Which of 9 crystals that contain nickel has a volume per atom of 13.96 Å³, within 0.20 Å³? The volume per atom is calculated with PBE+U in VASP 6.6.1, one candidate at a time.

The mean atomic mass of each candidate is known in advance, as the table shows:

```
candidate     structure  mean atomic mass (u)
La4NiO7            C2/m                    61
Nb2VNiO8             Cm                    35
K2NiAs2O7      P2_12_12                    33
FeNiAu2F7          Imma                    58
Ni2AgF7            C2/c                    36
Li3NbNi4O8         C2/m                    30
Cs2Ni2Ge2O7       P-31m                    49
Sr5Cr4NiO14        C2/m                    39
Li5Fe5Ni2O12         C2                    26
```

Earlier results for crystals that contain nickel show a pattern. Those with a higher mean atomic mass mostly have a larger volume per atom. That helps steer the search.

1. First up is La4NiO7, with a result of 15.48 Å³.
2. The result is too high. The next pick is FeNiAu2F7, with a lower mean atomic mass of 58 u. It returns 14.02 Å³.

This crystal is the one the search was looking for.